Which of 11 crystals of space group R3m that contain oxygen has a band gap of 2.73 eV, within 0.10 eV? Each candidate is calculated in turn. The calculations use revPBE in SIESTA. Each candidate already has a calculated volume per atom. The values are as follows.

| candidate | volume per atom (Å³) |
|---|---|
| KNbO3 | 13.814 |
| BaTiO3 | 13.850 |
| PbTiO3 | 13.268 |
| BaSrTi2O6 | 13.213 |
| ZnCuO2 | 12.341 |
| TiSi3O8 | 19.341 |
| Si3SnO8 | 20.285 |
| NaNbO3 | 13.021 |
| ZrSi3O8 | 20.570 |
| HfSi3O8 | 20.438 |
| Si3GeO8 | 18.671 |

The candidates are crystals of space group R3m that contain oxygen. For such crystals of space group R3m that contain oxygen, earlier results link a larger volume per atom with a larger band gap in most cases. The choice relies on this link.

The first candidate is NaNbO3. Its band gap comes out at 2.29 eV.

The result is too low. Next comes KNbO3, with a larger volume per atom of 13.814 Å³. Its value is 2.47 eV.

The result is below the target. So a crystal with a larger volume per atom comes next: BaTiO3, at 13.850 Å³. It yields 2.70 eV.

The match is found. The search ends here, after three runs.